# Volume per atom of CdSe (wurtzite) as a function of biaxial strain in the (10-10) plane

The biaxial strain in the (10-10) plane giving CdSe (wurtzite) a volume per atom of 28.499 Å³ (within 0.040 Å³) is sought. Each run uses PBEsol in VASP 6.6.1. Runs are available only at -1, 0, +1 and +2 %.

The first calculation, at 0 %, gives 28.252 Å³. The result is too low, and stretching a crystal usually gives it more volume. That points to +1 %, which was run next and gives 28.497 Å³. That meets the tolerance. No further runs needed.